# Solving for strain along [110] under uniaxial stress: the density of Ir (fcc)

At which strain along [110] under uniaxial stress does the density of Ir (fcc) reach 22.712 g/cm³, within 0.020 g/cm³? PBEsol calculations in VASP 6.6.1 answer this. Runs are possible at -0.8, 0, +0.8 and +1.6 %, and at no other setting.

A first run at 0 % returns 22.667 g/cm³. We know that stretching a crystal usually lowers its density. With the current value too low, this points to -0.8 %, which yields 22.765 g/cm³. We find no setting that satisfies the tolerance. The target 22.712 g/cm³ falls between the results of the adjacent settings -0.8 % and 0 %. The nearer one is 0 %, at 22.667 g/cm³, and a straight line through both results crosses the target at about -0.37 %.